## Screening films with (11-20) faces that contain sulfur for a given ionisation energy

This section looks for an ionisation energy of 5.903 eV, within 0.050 eV, among 9 films with (11-20) faces that contain sulfur. We compute the ionisation energy of each candidate separately, with PBEsol in VASP. The mean nearest-neighbour distance of each candidate is known from earlier calculations. The values are listed below.

```
candidate         crystal structure    film  mean nearest-neighbour distance (Å)
NaBiS2(11-20)                  R-3m   8.0 Å                                2.622
MgHg2Te2S(11-20)               P3m1   6.7 Å                                2.596
In2CS(11-20)                    R3m   5.7 Å                                2.235
Pb5Se2S3(11-20)                R-3m   8.5 Å                                2.765
ZrHgS3(11-20)                  R-3c   9.9 Å                                2.407
MgZn2CdS4(11-20)                R3m   5.9 Å                                2.314
Mg3Te2S(11-20)                P-3m1  10.0 Å                                2.683
InAgS2(11-20)                  P3m1   4.1 Å                                2.397
Zn2CdSeS2(11-20)               P3m1   3.9 Å                                2.305
```

The choice follows a trend seen in earlier results for films with (11-20) faces that contain sulfur. Those with a larger mean nearest-neighbour distance mostly have a lower ionisation energy.

NaBiS2(11-20) is calculated first. It gives 4.774 eV. The result is too low. We turn to a smaller mean nearest-neighbour distance and choose Zn2CdSeS2(11-20) (2.305 Å). It yields 5.994 eV. From the last two results, a linear estimate gives a mean nearest-neighbour distance of about 2.329 Å. Among the remaining crystals, MgZn2CdS4(11-20) is nearest, at 2.314 Å. The calculation gives 6.039 eV. The result for MgZn2CdS4(11-20) moved away from the target. This goes against the rule of thumb. So the mean nearest-neighbour distance is not all that counts. The search goes on. Since the result is too high, InAgS2(11-20) comes next. Its mean nearest-neighbour distance of 2.397 Å is larger. The calculation gives 5.887 eV. This meets the target of 5.903 eV, so the search ends here.